## Screening of crystals of space group R-3m for a given volume per atom

Among 15 crystals of space group R-3m, one with a volume per atom of 20.783 Å³ (tolerance 0.700 Å³) is sought. Candidates are calculated one by one using optB88-vdW in VASP 6.6.1. The table below gives the mean atomic mass of every candidate, known in advance.

| candidate | mean atomic mass (u) |
|---|---|
| Bi2Se3 | 131 |
| BTe | 69 |
| BSe | 45 |
| BS | 21 |
| NiCu | 61 |
| Bi2S3 | 103 |
| C | 12 |
| ScGaAs2 | 66 |
| Pb2TeS | 144 |
| AlNi | 43 |
| ZrVC2 | 42 |
| Zn2N | 48 |
| Ge2SeS | 64 |
| HfTiC2 | 63 |
| Sb2Se3 | 96 |

Guiding rule, from earlier results for crystals of space group R-3m: the mean atomic mass and the volume per atom mostly rise together, so a higher mean atomic mass points to a larger volume per atom.

1. First candidate: Pb2TeS. Calculated volume per atom: 30.791 Å³.
2. The result is too high. Sb2Se3, with a lower mean atomic mass (96 u), follows and gives 27.700 Å³.
3. Since the result is above target, NiCu is chosen for its lower mean atomic mass of 61 u. It gives 11.258 Å³.
4. A straight line through the two latest points meets the target near a mean atomic mass of 81 u, so BTe (69 u) is chosen. Result: 21.128 Å³.

The value agrees with 20.783 Å³ within tolerance, which identifies this crystal as the one being searched for.